## The share of Pb replaced by Sr needed for a set band gap of PbS (rock salt)

For PbS (rock salt), find the share of Pb replaced by Sr that gives a band gap of 1.3 eV, within 0.1 eV. Method LDA (VWN), program FLEUR. All structures had been relaxed with PBEsol before these calculations. Choice of setting is restricted to 0, 25, 50, 75 and 100 %.

Run 1, at 25 %, gives 0.3 eV. Below target, direction unknown. Second run at 0 %: 0.2 eV. The step went the wrong way, so next is 50 % on the other side: 0.8 eV. A straight line through the last two runs reaches the target near 92 %. The nearest available setting is 100 %, which gives 2.2 eV. By a linear estimate the target lies at about 68 %. Next run at 75 %, the nearest setting: 1.3 eV. The target of 1.3 eV is met within tolerance, so the search stops here.

All runs above are tabulated here in order of execution.

| share replaced (%) | band gap (eV) |
|---|---|
| 25 | 0.3 |
| 0 | 0.2 |
| 50 | 0.8 |
| 100 | 2.2 |
| 75 | 1.3 |